**Matching a wanted density within crystals that contain copper**

We are looking among 11 crystals that contain copper for one with a density of 15.8 g/cm³, give or take 0.2 g/cm³. Each candidate is calculated separately with PET-OMat-S in UPET.

For all candidates the mean atomic mass is known in advance:

| candidate | mean atomic mass (u) |
|---|---|
| Mn2ZnCu (P4/mmm) | 59.7 |
| ZnCu2Ge (Heusler) | 66.3 |
| BaTiCuH6 (F-43m) | 28.3 |
| GdCu (CsCl type) | 110.4 |
| TiCuRu2 (P4/mmm) | 78.4 |
| Cu2HgSiTe4 (I-42m) | 108.3 |
| CuAuPd2Sn2 (P-3m1) | 118.5 |
| Co3NiCu8Ag4 (P3m1) | 73.5 |
| CuAuBiSb (P3m1) | 147.8 |
| In3Cu7 (C2) | 78.9 |
| CuAuPt4Sn2 (Amm2) | 159.8 |

For crystals that contain copper, earlier results point to a pattern: when the mean atomic mass is higher, the density is mostly higher as well. We choose candidates with that in mind.

The first candidate is CuAuBiSb, and its density comes out as 10.6 g/cm³. Below the target, so a higher mean atomic mass is next: CuAuPt4Sn2 with 159.8 u. Result: 15.8 g/cm³. That matches the target 15.8 g/cm³ within the tolerance, so this is the crystal we wanted.